### Screening films with (11-20) faces by electron affinity

Target: an electron affinity of 2.28 eV, give or take 0.08 eV. Candidates: 13 films with (11-20) faces. Method: PBE0@PBE in GPAW 26.7.0, one crystal per run. Before these calculations, the structures had been relaxed with PBE. The table lists the band gap of every candidate, taken from earlier calculations.

```
candidate,crystal structure,film,band gap (eV)
MgZnO2(11-20),R-3m,7.6 Å,3.25
GaInN2(11-20),–,"7 Å, Ga at the surface",2.44
MgZnCdTe3(11-20),P3m1,9.1 Å,3.20
LiBC(11-20),P6_3/mmc,8.2 Å,2.42
AlBN2(11-20),P3m1,7.1 Å,4.02
Sr3Ge2PbCl12(11-20),–,"8 Å, Ge at the surface",5.30
SrCaTeS(11-20),R3m,4.4 Å,3.89
AlAs(11-20),wurtzite,4.0 Å,3.44
ZrCdSeC(11-20),P3m1,8.0 Å,2.17
AlIn2AsP2(11-20),P3m1,6.2 Å,1.92
AlN(11-20),–,"8 Å, Al at the surface",4.64
Cd2TeSe(11-20),P3m1,9.1 Å,2.82
BeCdTeSe(11-20),P3m1,10.4 Å,3.09
```

The choice is guided by earlier results for films with (11-20) faces, in which a larger band gap mostly meant a smaller electron affinity.

BeCdTeSe(11-20) first. Its electron affinity is 3.30 eV. The result is above the target, so we move to a larger band gap. AlN(11-20) has 4.64 eV and gives 2.30 eV. That matches the target of 2.28 eV, so this crystal is the one, found after two runs.